## Finding a target shear modulus among crystals that contain tellurium

Here we search 12 crystals that contain tellurium for a shear modulus of 36.95 GPa, allowing 0.70 GPa. The calculations use MACE-MPA-0+D3(BJ) in MACE and treat one candidate at a time.

Earlier calculations provide the volume per atom of every candidate, which we collect here.

```
candidate	structure	volume per atom (Å³)
SiGeBi2Te6	P31m	32.1
Bi4Te3Se2S	Pm	30.9
Li2HgSiTe4	I-42m	29.5
Al4TeSe2S	P3	25.2
MgCd2Te2Se	Cm	32.1
ScBiTeO2	I4mm	17.9
ZnCd2Te2S	P3m1	29.7
InAgTeS	C2	28.5
GeBiTe3	P-31m	32.4
Na2Sb2Te3Se	Pm	28.9
Na2Sb2TeSe3	Pm	26.4
MoTeSe	P-6m2	22.3
```

The choice is guided by what earlier results show for crystals that contain tellurium. Within this group, a larger volume per atom mostly comes with a lower shear modulus.

For Bi4Te3Se2S, the first crystal we calculate, the shear modulus is 14.78 GPa. The result is below the target. We therefore choose a candidate with a smaller volume per atom, namely ScBiTeO2 at 17.9 Å³, and obtain 37.01 GPa. With this, the target of 36.95 GPa is met, and the search among the crystals ends.